Searching crystals that contain caesium for a target band gap

We search 8 crystals that contain caesium for a band gap of 2.362 eV within 0.030 eV, running PBEsol+D3 in GPAW 26.7.0 for one candidate after another. Structures come from an earlier relaxation with PBEsol.

The table below lists the known mean atomic mass for every candidate.

```
candidate     structure  mean atomic mass (u)
Cs2InAgF6         Fm-3m                  60.2
Cs2Pb2Br3Cl3       Pmmm                 102.6
Cs2PbO3          Cmc2_1                  86.8
CsCuH2O2             C2                  38.4
Cs2Pb2Br3Cl3       P4mm                 102.6
CsPbBrCl2        P4/mmm                  98.2
CsKAgBiI2Br4      I-4m2                 106.2
CsPbIBrCl          Pmmm                 116.5
```

Among crystals that contain caesium, a higher mean atomic mass has mostly gone with a smaller band gap in earlier results. The search uses this to pick candidates.

The search begins with Cs2Pb2Br3Cl3 (P4mm), whose band gap is 1.670 eV. The value falls short. Cs2InAgF6, with a lower mean atomic mass of 60.2 u, is tried next and gives 1.859 eV. That is too low, so a crystal with a lower mean atomic mass comes next: CsCuH2O2, with a mean atomic mass of 38.4 u. It gives 2.359 eV. This is within tolerance: CsCuH2O2 gives 2.359 eV for a target of 2.362 eV, after three runs.